**Setting biaxial strain in the (0001) plane for a target density in Nb2V3Mo (R-3m)**

This entry seeks the biaxial strain in the (0001) plane at which Nb2V3Mo (R-3m) has a density of 7.912 g/cm³. A deviation of 0.010 g/cm³ is accepted. The runs use HSE06 in the unnamed code. Runs are available only at the following settings: -3, -2, -1 and 0 %.

The first run, at 0 %, gives 7.835 g/cm³.

The value so far is too low. It is known that stretching a crystal usually lowers its density. The next setting is chosen on the side this points to. That setting is -2 %. It gives 7.986 g/cm³.

Drawing a straight line through the last two results gives about -1.0 %. The closest setting available is -1 %. It yields 7.911 g/cm³.

This value counts as a match for the target of 7.912 g/cm³. The search ends here.